# The elastic constant C44 across crystals of space group P3m1 and the search for a target value

Which of 11 crystals of space group P3m1 reaches an elastic constant C44 of 54.0 GPa within 3.0 GPa? We answer this by calculating each candidate in turn with PET-OMat-S in UPET.

Each candidate already has a calculated mean nearest-neighbour distance, shown in the table.

| candidate | mean nearest-neighbour distance (Å) |
|---|---|
| Ga3SbAs2 | 2.52 |
| Zn2AsI | 2.61 |
| Co2NCl | 1.94 |
| In3Ni2Au3Pd4 | 2.69 |
| Mg2HgTe3 | 2.83 |
| SiSn2Pb5 | 2.88 |
| TaNb3Mo2C3 | 2.17 |
| ZrTiWN3 | 2.18 |
| Ni5Ru3Si2Ge2 | 2.42 |
| NbWSi2C4 | 1.95 |
| Mn2CdHgS4 | 2.48 |

Earlier results for crystals of space group P3m1 show that those with a larger mean nearest-neighbour distance mostly have a lower elastic constant C44. This guides the choice of candidates.

Our first calculation, on Mn2CdHgS4, returns 14.6 GPa. The value falls short, so we move to ZrTiWN3, with a smaller mean nearest-neighbour distance of 2.18 Å. It returns 173.4 GPa. A linear estimate from the last two results suggests a mean nearest-neighbour distance of about 2.41 Å. Among those left, Ni5Ru3Si2Ge2 is closest with 2.42 Å. Its result is 53.4 GPa. This crystal meets 54.0 GPa, and the search concludes.